Our target is an in-plane stress of −10.26 GPa for Y4Zr3HfO14 (R-3m), with a tolerance of 0.90 GPa. The setting we vary is the biaxial strain in the (0001) plane, and each run uses PET-OMat-S in UPET. Runs are limited to -3, -1.5, +1.5 and +3 %, and no other setting can be chosen.

The search begins with a run at +3 %, which gives 7.90 GPa. So far the result is too high, and more stretching needs more tensile stress. The search therefore moves to +1.5 %, on the side that corrects this, and obtains 4.22 GPa. A linear estimate based on the last two runs points to about −4.4 %. At −3 %, the closest setting available, we obtain −10.09 GPa. This meets the target within the tolerance, and the search is complete after three runs.

Here is the full list of runs, kept in the same order as they were made.

```
strain (%)  in-plane stress (GPa)
3                            7.90
1.5                          4.22
−3                         −10.09
```